You wanted to know at which biaxial strain in the (0001) plane TaWMo2Se8 (P3m1) has a mean nearest-neighbour distance of 2.564 Å, to within 0.002 Å. I ran GFN1-xTB in tblite at several settings to find out. For the setting itself, the options are limited to -2, -1, 0, +1 and +2 %.

At −1 %, the first result was 2.552 Å. With the current value too low, and given that stretching a crystal usually moves its atoms apart, the sensible next step was 0 %. It produced 2.559 Å. A linear estimate from the last two runs gives about +0.7 %. Running at +1 %, the nearest setting available, gave 2.567 Å. Neither of the adjacent settings 0 % and +1 % gets within the tolerance, although 2.564 Å lies between what they give. The best of them is +1 %, with 2.567 Å. By linear interpolation the target would be reached at about +0.6 %, which is not one of the available settings.